### Effect of biaxial strain in the (0001) plane on the maximum zone-centre phonon frequency without LO shift of Sc2P3H3O9 (P6_3/m), with a target value in view

I search for the biaxial strain in the (0001) plane that brings the maximum zone-centre phonon frequency without LO shift of Sc2P3H3O9 (P6_3/m) to 2279.8 cm⁻¹ ± 6.0 cm⁻¹, calculating with SevenNet-0 in SevenNet 0.13.0. I can run calculations only at the following settings: 0, +1.2, +2.4 and +3.6 %.

At 0 %, the result is 2400.3 cm⁻¹.

My first run used the setting at one end of the range, and its result came out too high. That leaves only settings on one side, so I ran +2.4 % next, which gives 2313.8 cm⁻¹.

A linear estimate from the two latest runs gives about +3.3 %. The closest setting I can use is +3.6 %. It gives 2283.6 cm⁻¹.

This meets the target within the tolerance, which ends the search after three runs.